The aim was to identify which of 12 crystals of three elements had a band gap of 2.570 eV within 0.200 eV. Candidates were calculated one after the other with HSE06 in VASP. Prior to these calculations, the structures were relaxed with PBEsol. The mean atomic mass, already known for every candidate, is listed in the following table.

```
candidate  structure  mean atomic mass (u)
Ti3GeO8         P3m1                  28.7
NaSe3N          R-3c                  54.8
FeRuS4          P2/m                  47.5
BeCd2Te3        Imm2                 102.8
MgCd3Te4       P-43m                 109.0
ScInN2           R3m                  46.9
AlGaS3           R3c                  38.6
Ge2TeS            Cm                  76.2
YInN2           R-3m                  57.9
Al2CuSe4      spinel                  61.9
Cd2HgF6         Immm                  59.9
Na8HfO6          R-3                  30.6
```

Among crystals of three elements, a higher mean atomic mass had mostly gone with a smaller band gap in earlier results, and this was used to select the next candidate.

The first candidate was Ge2TeS, with a calculated band gap of 0.738 eV. This result was too low, so a crystal with a lower mean atomic mass was taken next: ScInN2, with 46.9 u, gave 2.294 eV. A straight line through the last two results placed the target at a mean atomic mass of about 41.7 u. Of the remaining candidates, AlGaS3 came closest, with 38.6 u, and gave 2.621 eV. This crystal was accordingly the one sought, and no further candidates were examined after three runs.